**Which of the crystals that contain nitrogen has the wanted effective hole mass?**

In this exercise, the effective hole mass of 11 crystals that contain nitrogen is calculated one at a time with LDA in SIESTA until one comes within 0.040 mₑ of 0.485 mₑ. Structures were not relaxed with the method used here but earlier, with PBEsol. Known from earlier calculations, the minimum direct gap of each candidate is given in the following table.

| candidate | structure | minimum direct gap (eV) |
|---|---|---|
| YSc4InN6 | Pm | 0.41 |
| Al3Ga3In2N8 | Pm | 1.61 |
| AlIn2N3 | C2/c | 1.00 |
| YAlGa2N4 | Pm | 1.88 |
| B3P2N | Imm2 | 0.99 |
| YScGaN3 | Imm2 | 1.50 |
| ScInC3N6 | R3c | 2.61 |
| YSc3GaN5 | Cm | 1.09 |
| Ga3In2N5 | R3m | 0.33 |
| Al3Ga2As4N | I-4m2 | 0.39 |
| Sc2GaN3 | P-3m1 | 1.90 |

Earlier results for crystals that contain nitrogen show that those with a larger minimum direct gap mostly have a larger effective hole mass, and this guides the choice.

As a first candidate, Al3Ga3In2N8 gives 0.546 mₑ.

With the value above the target, YScGaN3 is chosen for its smaller minimum direct gap of 1.50 eV. It yields 0.508 mₑ.

That is within the tolerance, so this crystal is the answer, found after two runs.